Finding the biaxial strain in the (001) plane that gives Fe (I4/mmm) a chosen density

For Fe (I4/mmm), the density is to reach 8.290 g/cm³, within 0.010 g/cm³. The biaxial strain in the (001) plane needed for this is found with PET-OMat-S calculations in UPET. Values can be obtained at -3, -2, -1 and 0 %, but not in between.

A first run is made at 0 %. The result is 8.212 g/cm³. The next run uses -1 % and gives 8.296 g/cm³. This choice follows from the last result, which was too low, and from the fact that stretching a crystal usually lowers its density.

The result is close enough to the target. The search took two runs. Interpolation between the runs puts the exact value of 8.290 g/cm³ at about -0.93 %.